### The biaxial strain in the (001) plane at which YMgAuPb (F-43m) reaches a chosen mean nearest-neighbour distance

At which biaxial strain in the (001) plane does the mean nearest-neighbour distance of YMgAuPb (F-43m) come to 3.137 Å, within 0.001 Å? This is determined here with PBE calculations carried out in VASP 6.6.1. For this question, the available settings are -1, 0, +1 and +2 %. Runs at any setting in between cannot be made.

As a starting point, a run at 0 % yields 3.133 Å. So far the value is too low. Since stretching a crystal usually moves its atoms apart, the next setting should lie on the side that corrects this, and +1 % was chosen. It gave 3.139 Å. Since the target of 3.137 Å falls between the results for 0 % and +1 %, and these are neighbouring settings, no setting in between is available to try. Neither result is within the tolerance, so the search stops here. The better of the two is +1 %, with 3.139 Å, and interpolating linearly gives about +0.7 % as the point where the target would be met.